**Finding a crystal with a chosen elastic constant C33 among crystals of space group P4/mmm that contain tungsten**

Among 11 crystals of space group P4/mmm that contain tungsten, one with an elastic constant C33 of 484 GPa is sought. The tolerance is 8 GPa. Calculations run one by one with MACE and MACE-MPA-0.

The table below lists one value per candidate. That value is the formation energy, taken from earlier calculations.

| candidate | formation energy (eV/atom) |
|---|---|
| Ta3Pt5W2 | −0.467 |
| TiTaW2 | −0.010 |
| VWGe4 | −0.041 |
| TaWSi2 | 0.284 |
| TaWGe2 | 0.476 |
| TiCo6W | −0.186 |
| Ti2TaAlW4 | 0.060 |
| PtRuW6 | 0.119 |
| TaWC2 | −0.199 |
| TaVW2 | −0.043 |
| TiIr2W | −0.518 |

Earlier results for crystals of space group P4/mmm that contain tungsten show a trend. Those with a higher formation energy mostly have a lower elastic constant C33. This guides the choice of candidate. The calculation for TiTaW2 comes first. Its elastic constant C33 is 300 GPa. A result that is too low calls for a lower formation energy. The candidate Ta3Pt5W2 has −0.467 eV/atom. It yields 482 GPa. This is the crystal sought. The search stops after two runs.